The question is which strain along [110] under uniaxial stress brings the band gap of GaPb2SbO6 (P4/mmm) to 1.72 eV, within 0.01 eV. It is answered with HSE06@PBE in GPAW. Before these calculations, all structures had been relaxed with PBEsol. Values are available at 0, +0.75, +1.5 and +2.25 %. Other settings have no entries.

Run 1 is at 0 %. The result is 1.86 eV. The first run used a setting at one end of the range. Its result was too high. Only settings on one side are left. The next run uses +1.5 % and gives 1.80 eV. Moving further in the same direction, we run at +2.25 %. This gives 1.72 eV. That is within the tolerance. In total the search took three runs.